At which biaxial strain in the (001) plane does CsF (rock salt) have a band gap of 5.95 eV, within 0.01 eV? The calculations below, done with r2SCAN+SOC in VASP, answer this. The crystal structures had been relaxed with r2SCAN before these calculations. Settings other than 0, +0.75, +1.5 and +2.25 % cannot be run.

The first setting is +0.75 %. The result is 6.02 eV.

The value lies above the target. To learn which way to go, a second run was made at +1.5 %, giving 5.95 eV. This meets the target of 5.95 eV within the tolerance, and the search stops after two runs.